For CoIr2Ru3 (P-3m1), at which strain along [0001] under uniaxial stress does the maximum atomic spin moment come to 1.247 μB within 0.007 μB? This is settled by PBE calculations in FLEUR. The geometries used here come from an earlier relaxation with PBEsol. The set-up allows -1.5, -0.75, 0, +0.75 and +1.5 % only, so any answer has to come from one of these.

At +0.75 % the calculation returns 1.355 μB.

As the value is too high and a single run gives no direction, the next run is at −0.75 %. It comes out at 1.280 μB.

A straight line through the last two runs reaches the target at about −1.41 %. The nearest setting available is −1.5 %, which gives 1.249 μB.

Inside the tolerance, so no further runs are needed. Three runs in all.